For CsPbBr3 (cubic perovskite) we ask which pressure gives a band gap of 1.87 eV within 0.09 eV. The answer comes from a series of PBEsol calculations carried out in the unnamed code. The available settings are -2, 0, 0.3, 0.7, 1.5, 3, 5, 7.5 and 10 GPa, and no others can be used for a run.

Our first calculation is at 0 GPa. It gives 1.43 eV.

Since the result is too low and one run gives no direction, we add a run at -2 GPa. It gives 1.86 eV.

This matches the target of 1.87 eV within the tolerance, so the search stops after two runs.